Using UPET with PET-OMAD-S, we determine the share of Pb replaced by Sn at which the density of PbSe (rock salt) comes to 6.2 g/cm³, allowing a tolerance of 0.1 g/cm³. Runs are limited to 0, 25, 50, 75 and 100 %, and no intermediate settings are available.

A first calculation is made at 25 % and gives 7.8 g/cm³. As the result is too high and the direction of change is not yet known, a second calculation follows at 0 %. It yields 8.4 g/cm³. A linear estimate from the last two results places the target near 92 %. We therefore run at 100 %, the closest available setting, and obtain 6.2 g/cm³. The result is within the tolerance of the target value, so no further runs are needed.